We determine, through calculations with r2SCAN in the unnamed code, the biaxial strain in the (0001) plane at which the density of GaInAs2 (P3m1) equals 5.356 g/cm³ within 0.010 g/cm³. Because the runs could be performed only at -1.6, -0.8, 0, +0.8 and +1.6 %, the search for the wanted value is restricted to these settings.

The first run, at 0 %, gives 5.421 g/cm³. The value so far was too high. Because stretching a crystal usually lowers its density, the next run used +1.6 %, which gave 5.288 g/cm³.

Drawing a straight line through the last two results places the target near +0.78 %. The run at +0.8 %, the nearest possible setting, gives 5.354 g/cm³. That is close enough to the target of 5.356 g/cm³, and the search is complete after three runs.